The task was to find a crystal with a volume per atom of 17.6 Å³, within 0.7 Å³, among 10 crystals that contain antimony. Calculations used MACE-MPA-0 in MACE, one crystal after another.

The mean atomic mass did not need calculating. It was known for all candidates, as follows.

```
candidate            mean atomic mass (u)
InSb (zinc blende)                    118
BaCrSb2 (I4/mmm)                      108
In4Sb2PN (R3m)                         93
Na3Li3Sb2 (P3m1)                       42
Al5Ga2InSb2As6 (Pm)                    68
FeSbO4 (I-4m2)                         40
GaIn4Sb5 (R3m)                        114
TlSb2 (P6/mmm)                        149
Hf3Sb2S3 (P-62m)                      109
Re3MoSb2S4 (Pm)                       103
```

Earlier results for crystals that contain antimony showed a pattern. Those with a higher mean atomic mass mostly had a larger volume per atom. This guided the choice.

The search began with Al5Ga2InSb2As6, which gave 25.6 Å³. Above the target. A crystal with a lower mean atomic mass was needed. We took FeSbO4 (40 u), which gave 13.0 Å³. Fitting a straight line to the last two results gave a mean atomic mass of about 50 u. The next run was on Na3Li3Sb2, with 42 u. The value was 24.6 Å³. The search ended without a match. The results so far and the search rule put the wanted mean atomic mass between 40 u and 42 u. No untried candidate lay in that range. The closest result was that of FeSbO4, at 13.0 Å³.